## Determination of the biaxial strain in the (0001) plane at which Cd2TeSe (P3m1) reaches a target mean nearest-neighbour distance

This search determines the biaxial strain in the (0001) plane that brings the mean nearest-neighbour distance of Cd2TeSe (P3m1) to 2.7548 Å, within 0.0010 Å. Calculations use PBE and are performed in Quantum ESPRESSO 7.5. Runs are available only at the following settings: 0, +0.8, +1.6 and +2.4 %.

At 0 %, the calculated value is 2.7343 Å. As stretching a crystal usually moves its atoms apart, a value that is too low indicates on which side to continue. The next run uses +1.6 % and yields 2.7484 Å. Assuming a linear dependence between the last two runs gives +2.33 %. The closest setting available, +2.4 %, yields 2.7555 Å. The result agrees with the target of 2.7548 Å within the tolerance. The search is complete after three runs.